Which of 14 crystals that contain zinc has a minimum direct gap of 0.69 eV, within 0.10 eV? Candidates are calculated one at a time with PBEsol in PySCF. The geometries used here come from an earlier relaxation with r2SCAN.

The mean atomic mass of each candidate is already known and is listed below.

```json
[
  {"candidate": "ZnCdSeS (P3m1)", "mean atomic mass (u)": 72.2},
  {"candidate": "CsZnAs3O6 (R3)", "mean atomic mass (u)": 47.2},
  {"candidate": "Zn4SeS3 (P3m1)", "mean atomic mass (u)": 54.6},
  {"candidate": "SrZn2N2 (P-3m1)", "mean atomic mass (u)": 49.3},
  {"candidate": "KZnF3 (cubic perovskite)", "mean atomic mass (u)": 32.3},
  {"candidate": "ZrZnN2 (P3m1)", "mean atomic mass (u)": 46.2},
  {"candidate": "CsZnAs (P-6m2)", "mean atomic mass (u)": 91.1},
  {"candidate": "ZnPbSeS (P3m1)", "mean atomic mass (u)": 95.9},
  {"candidate": "ZnS (zinc blende)", "mean atomic mass (u)": 48.7},
  {"candidate": "CsZnP (P-6m2)", "mean atomic mass (u)": 76.4},
  {"candidate": "TiZnN2 (P3m1)", "mean atomic mass (u)": 35.3},
  {"candidate": "ZnPbS2 (R3m)", "mean atomic mass (u)": 84.2},
  {"candidate": "Ca3ZnO4 (Pm-3m)", "mean atomic mass (u)": 31.2},
  {"candidate": "Zn2SeS (P3m1)", "mean atomic mass (u)": 60.4}
]
```

We rely on a trend found in earlier results for crystals that contain zinc. A higher mean atomic mass there mostly comes with a smaller minimum direct gap. This trend informs which candidate to try.

Candidate 1 is Zn4SeS3. Its minimum direct gap is 1.47 eV. The value lies above the target. The next choice is ZnCdSeS, with a higher mean atomic mass of 72.2 u. It gives 0.62 eV. This crystal meets the target within the tolerance. The search is complete.